Out of 15 crystals of space group Cmmm that contain nitrogen, we want the one with a density of 5.59 g/cm³, within 0.30 g/cm³. Candidates are calculated in turn with PET-OMat-S, using UPET 0.3.1. This table gives the known mean atomic mass for every candidate.

\begin{tabular}{lr}
\hline
candidate & mean atomic mass (u) \\
\hline
HfW2N & 140.0 \\
Zr2GaInN4 & 52.9 \\
ZrHf2TiN4 & 69.0 \\
ZrHf2TaN4 & 85.6 \\
ScZr2InN4 & 49.8 \\
Sc3AlN4 & 27.2 \\
YScAlN3 & 33.8 \\
TiCrN & 38.0 \\
ZrHfTi2N4 & 52.7 \\
Hf2TiVN4 & 64.0 \\
BiSbN2Cl2 & 71.6 \\
HfSiN & 73.5 \\
Cd2Co2N & 71.3 \\
ZrHf2VN4 & 69.4 \\
ZrHfNb2N4 & 63.9 \\
\hline
\end{tabular}

In earlier results for crystals of space group Cmmm that contain nitrogen, the density was mostly higher where the mean atomic mass was higher. This tells us which candidate to try next. First up is ZrHf2TiN4, which gives 10.14 g/cm³. Above the target, so a lower mean atomic mass is next: Sc3AlN4 with 27.2 u. Result: 4.17 g/cm³. Fit a straight line to the last two results and the target falls at a mean atomic mass of roughly 37.1 u. We take TiCrN, with 38.0 u, and get 5.68 g/cm³. This is the crystal we were after, found after three runs.